Looking through crystals of space group I-4m2 for the right maximum zone-centre phonon frequency without LO shift

In this example we search 10 crystals of space group I-4m2 for one with a maximum zone-centre phonon frequency without LO shift of 251.7 cm⁻¹, within 20.0 cm⁻¹. Each candidate's maximum zone-centre phonon frequency without LO shift is calculated in turn with PET-OMat-S in UPET.

Before we begin, it helps to look at the mean nearest-neighbour distance of each candidate, known from earlier calculations.

| candidate | mean nearest-neighbour distance (Å) |
|---|---|
| NiPtSi | 2.40 |
| GeSb2Se4 | 2.82 |
| Ge2SnPb2C | 2.54 |
| B3PN2 | 1.67 |
| Sr2MnReBi4 | 3.04 |
| CdCo4O5 | 2.02 |
| YSc2GaN4 | 2.25 |
| AlIn2Sb3 | 2.79 |
| Si2SnC3 | 1.96 |
| LaCoAgSi2 | 2.61 |

For crystals of space group I-4m2, earlier results suggest that the maximum zone-centre phonon frequency without LO shift is mostly lower where the mean nearest-neighbour distance is larger. This is our guide in choosing the next candidate.

The search starts with B3PN2, for which we obtain 966.8 cm⁻¹. Since the value is too high, we look for a larger mean nearest-neighbour distance. AlIn2Sb3 has 2.79 Å, and its result is 292.9 cm⁻¹. If we draw a straight line through the last two results, the target falls at a mean nearest-neighbour distance of roughly 2.86 Å. The closest remaining candidate is GeSb2Se4 (2.82 Å), which gives 138.2 cm⁻¹. Here the search finishes, and it has not turned up the crystal we wanted. Based on our results and on the rule used to choose candidates, a mean nearest-neighbour distance between 2.79 Å and 2.82 Å would be expected, but none of the candidates still untried has one. Of everything we computed, AlIn2Sb3's value of 292.9 cm⁻¹ was the closest.